Searching films with (100) faces that contain tellurium for a crystal of given ionisation energy

Goal: find, among 8 films with (100) faces that contain tellurium, one with an ionisation energy of 4.926 eV (±0.010 eV). Each candidate is calculated in turn with PBE in SIESTA 5.4.2. Here are the candidates with their band gap, taken from earlier calculations:

| candidate | crystal structure | film | band gap (eV) |
|---|---|---|---|
| Sc2GeTe4(100) | I-4m2 | 5.9 Å | 0.780 |
| Pd2TeSe3(100) | P2_1 | 6.1 Å | 0.740 |
| Zn4CdTe5(100) | I-4m2 | 8.9 Å | 1.796 |
| InTe(100) | I4/mcm | 12.9 Å | 0.452 |
| Pb4TeS3(100) | C2/m | 14.2 Å | 1.345 |
| Ga2Te5(100) | I4/m | 11.8 Å | 0.878 |
| MgCd4Te5(100) | Imm2 | 9.3 Å | 1.732 |
| Cd4HgTe5(100) | Imm2 | 4.7 Å | 2.034 |

Going by past results for films with (100) faces that contain tellurium, those with a larger band gap mostly show a higher ionisation energy, and the candidate is chosen accordingly.

I started with InTe(100). Its ionisation energy comes out as 4.850 eV. As the value fell short of the target, Sc2GeTe4(100), whose band gap is larger at 0.780 eV, was calculated next and gave 4.920 eV. So this one matches 4.926 eV, and the search ends here.